The task is to find the pressure that brings the lattice parameter a of InFeCo2 (Heusler) to 5.94 Å, within 0.01 Å. Each run is a PET-OMat-S calculation in UPET 0.3.1. Only the settings 0, 3, 6 and 9 GPa are open to us.

First run: at 6 GPa, the result is 5.90 Å. So far the value is too low. We know that pressure usually shortens the lattice parameters. The search therefore moves to 3 GPa. The result is 5.94 Å. This falls within the tolerance. No further runs are needed.